For NaI (rock salt), the task is to find the biaxial strain in the plane normal to [111] at which the volume per atom comes to 32.8 Å³, give or take 0.1 Å³. The runs were done with PBEsol in the unnamed plane-wave code. Keep in mind that we can only run the calculations at -2.5, -1.67, -1.25, 0 and +1.67 %, so the answer has to be one of those settings.

The first run, at -1.67 %, gives 32.2 Å³.

The current result is too low, and stretching a crystal usually gives it more volume. Putting those two together, the next setting to try was 0 %. It gave 32.8 Å³. Since this is within the tolerance, the search is finished, with two runs in total.